Screening crystals of space group R3m for a wanted minimum direct gap

The aim is to find which of 8 crystals of space group R3m has a minimum direct gap of 3.38 eV, within 0.08 eV. The minimum direct gap is calculated for one candidate at a time with HSE06 in VASP. The crystal structures had been relaxed with r2SCAN before these calculations. The candidates and their known mean atomic masses are listed in the table.

| candidate | mean atomic mass (u) |
|---|---|
| AlGa4N5 | 38 |
| AlBAs2 | 47 |
| Al5As4P | 47 |
| ZnInPTe | 85 |
| ZnInSbTe | 107 |
| AlGa2In2Sb5 | 100 |
| Al3Ga2As3P2 | 51 |
| ZnInAsTe | 96 |

Among crystals of space group R3m, a higher mean atomic mass has mostly come with a smaller minimum direct gap in earlier results. The search used this to decide which candidate to try.

We start with AlBAs2, which gives a minimum direct gap of 1.36 eV.

Too low, so a crystal with a lower mean atomic mass is tried: AlGa4N5, at 38 u, which gives 3.37 eV.

This crystal is therefore the one the search was looking for.